Adjusting the pressure to obtain a target density for Cu2IrReN6 (R-3)

To locate the pressure giving a density of 9.99 g/cm³ (within 0.03 g/cm³) for Cu2IrReN6 (R-3), a series of PBEsol calculations was run in GPAW. The grid of settings comprised 0, 4, 8, 12 and 16 GPa only.

The initial setting was 0 GPa, giving 9.69 g/cm³. The result was too low. It is known that pressure raises the density. The search therefore moved to 8 GPa, and this run gave 9.98 g/cm³. With this result inside the tolerance, the search ended.